# On the biaxial strain in the (0001) plane at which Si3Ge2Sn2C3 (P3m1) attains a set density

For Si3Ge2Sn2C3 (P3m1), the biaxial strain in the (0001) plane is varied until the density equals 4.93 g/cm³ within 0.01 g/cm³. All runs use rev-vdW-DF2 in VASP. Calculations are possible at 0, +0.5, +1 and +1.5 % and at no other setting.

A first run at 0 % gives 5.01 g/cm³. So far the result is too high. It is known that stretching a crystal usually lowers its density. The next setting was therefore +0.5 %, which gave 4.97 g/cm³. A straight line through the last two runs reaches the target at about +1.00 %. The nearest available setting, +1 %, gives 4.93 g/cm³. This is close enough to the target. The search was completed in three runs.